At which pressure does the lattice parameter b of H11C16N3 (P-1) come to 8.364 Å, within 0.030 Å? Runs with r2SCAN+D3(BJ) in the unnamed plane-wave code were made to find out. Only the settings 0, 1, 2 and 3 GPa were available for the runs.

The run at 0 GPa came first and gave 8.679 Å.

With the value so far too high, the search moved to the side indicated by the physics, because pressure usually shortens the lattice parameters. The run at 1 GPa gave 8.376 Å. The result fell within the tolerance, and no further runs were needed.